We want the pressure at which LaScSi2O7 (C2) has a density of 4.182 g/cm³, with a tolerance of 0.030 g/cm³. Each run is a SevenNet-0 calculation in SevenNet 0.13.0. For this question, the set of allowed settings is fixed: 0, 4, 8, 12 and 16 GPa.

At 0 GPa, the first run gives 4.064 g/cm³.

At this point the result is too low. It is known that pressure raises the density. Applying this, the next setting is 4 GPa, and the run gives 4.194 g/cm³.

The result meets the target of 4.182 g/cm³ within the tolerance. The search stops here.